This section seeks the thickness of a hydrogen-capped film with (10-10) faces for which SiGe3 (P6_3mc) attains a minimum direct gap of 1.51 eV, allowing a deviation of 0.06 eV. The minimum direct gap is calculated with HSE06@PBE using GPAW. Prior to these calculations, the crystal structures were relaxed with LDA. Runs were possible at 3.4, 6.8, 10.2 and 13.6 Å only, and the discussion below is confined to these settings.

At 3.4 Å, the initial calculation yields a value of 2.55 eV. An extreme setting was chosen for the first run, and the result exceeds the target. Consequently the search is confined to one side of the range. The next run, at 6.8 Å, returns 1.82 eV. Since the direction was correct but the step too small, the search proceeds further, to 13.6 Å, where the value is 1.34 eV. The target falls between the values obtained at 6.8 Å and at 13.6 Å. A run at 10.2 Å, lying between them, yields 1.50 eV. This lies within the tolerance, and the search therefore ends after four runs.